This section shows how to search a set of 11 crystals of space group P1 for a band gap of 5.61 eV, within 0.20 eV. The band gap of each candidate is calculated in turn with PBEsol in Quantum ESPRESSO. Before we begin, it is helpful to see the mean nearest-neighbour distance of each candidate. The values in the table come from earlier calculations.

| candidate | mean nearest-neighbour distance (Å) |
|---|---|
| Nb2SbAsO8 | 1.91 |
| ZrHf2TiO8 | 2.01 |
| Al3Ga2InN6 | 1.92 |
| Na8TiSiO8 | 2.00 |
| Sc2GeTe2Se2 | 2.70 |
| TeSe5 | 2.49 |
| Zn6AlGa2BN8 | 1.80 |
| ZrHf2Si3N8 | 1.81 |
| HfSiCO6 | 1.52 |
| BPO4 | 1.46 |
| CsAlSiO4 | 1.83 |

It helps to know a trend seen in earlier results for crystals of space group P1: a larger mean nearest-neighbour distance usually comes with a smaller band gap. We rely on this trend when picking candidates. To begin with, we calculate Al3Ga2InN6 and find a band gap of 2.32 eV. Because this is too low, the next run is for BPO4, a crystal with a smaller mean nearest-neighbour distance (1.46 Å). It yields 5.48 eV. Its value matches the target of 5.61 eV within the tolerance, so this crystal is the one we sought.